**Finding the biaxial strain in the (111) plane at which LaAlO3 (cubic perovskite) reaches a given density**

We want to find the biaxial strain in the (111) plane that brings the density of LaAlO3 (cubic perovskite) to 6.629 g/cm³, with a tolerance of 0.020 g/cm³, using RPBE+D3 calculations in VASP. In this exercise the calculations can be carried out only at the settings -2, -1, 0, +1 and +2 %, so the answer must be chosen from among these values.

Our first run is made at 0 %, and it gives 6.422 g/cm³. So far the value is too low. Since stretching a crystal usually lowers its density, the next setting should lie on the side that corrects this, and we therefore try -2 %, which gives 6.625 g/cm³. Since this is close enough to the target of 6.629 g/cm³, no further runs are needed.